MgO (rock salt): in-plane stress as controlled by biaxial strain in the (111) plane

Using PBE in VASP, the biaxial strain in the (111) plane was adjusted from run to run to bring the in-plane stress of MgO (rock salt) to -10.6 GPa, within 0.9 GPa. The available settings are limited to -2.4, -1.2, +1.2 and +2.4 %.

The search begins at -1.2 %, which yields -4.8 GPa.

The current value is too high, and more stretching needs more tensile stress. The search therefore continued with -2.4 %, which produced -10.1 GPa.

The value is accepted, being within the tolerance, and the search ends.